Which of 9 crystals that contain sulfur reaches a minimum direct gap of 3.814 eV? A deviation of up to 0.100 eV is accepted. The candidates are calculated one after the other, using HSE06@PBE in GPAW 26.7.0. The crystal structures had been relaxed with PBE+D3(BJ) before these calculations.

Known mean atomic masses of the candidates:

```
candidate           mean atomic mass (u)
ZrHfSe3S (P3m1)                     89.8
HgSO4 (Pmn2_1)                      49.4
Sn2Se3S (P3m1)                      84.4
AlPS4 (P222)                        31.0
Ga8SeS7 (P3m1)                      53.8
ZrSn2S6 (P-3m1)                     57.9
W2Mo2Se7S (Cm)                      95.4
Ga3In5Se6S2 (P3m1)                  82.6
GaTlS2 (P3m1)                       84.6
```

Earlier results cover crystals that contain sulfur. Within this group, the minimum direct gap is mostly smaller when the mean atomic mass is higher. This trend guides the next choice. The first calculation is for HgSO4. The result is 3.671 eV. The last result is too low. A crystal with a lower mean atomic mass is next. This is AlPS4, with a mean atomic mass of 31.0 u. It gives 3.808 eV. The condition is fulfilled by this crystal. No further candidates are examined.